The aim was to find the share of Ba replaced by Pb at which the mean nearest-neighbour distance of BaSe (rock salt) reached 3.17 Å, within 0.01 Å. This was determined by calculations with PBEsol in VASP. Runs were possible only at the following settings: 0, 25, 50, 75 and 100 %.

The search began at 100 %, where the result was 3.05 Å. Because the opening run sat at an extreme of the range and its result fell short of the target, the search continued from the one side left open. Setting 50 % was tried next and yielded 3.17 Å. As this was within the tolerance, the search stopped at that point.